For InBi2SbTe6 (R3m), the aim is an in-plane stress of -1.132 GPa, within 0.200 GPa, by adjusting the biaxial strain in the (0001) plane. Each run is calculated with PBE+D3(BJ) in VASP. No settings other than -2.4, -1.2, +1.2 and +2.4 % were accessible to the calculations.

The initial run at +2.4 % yields 1.315 GPa. Since more stretching needs more tensile stress and the present value is too high, +1.2 % is the natural next setting. It yields 0.700 GPa. Drawn through the last two runs, a straight line meets the target at about -2.4 %. The next run is at -2.4 %, the nearest setting, and gives -1.633 GPa. By a linear estimate from the last two runs, the target lies at about -1.6 %. The nearest setting, -1.2 %, yields -0.777 GPa. The target of -1.132 GPa lies between the results for the neighbouring settings -2.4 % and -1.2 %, yet neither comes within the tolerance. The closer is -1.2 %, with -0.777 GPa, and a straight line between the two results reaches the target at about -1.7 %.